At which thickness of a hydrogen-capped film with (11-20) faces does the electron affinity of Ge (P6_3/mmc) reach 2.719 eV, within 0.040 eV? I answer this question with PBEsol calculations in VASP. I can only run the calculation at the following settings: 4, 6, 8 and 10 Å.

I start with a run at 6 Å and obtain 3.071 eV. Since the result lies above the target and one run says nothing about the direction, I add a run at 4 Å, which gives 2.723 eV. That is close enough to the target of 2.719 eV, and I stop after two runs.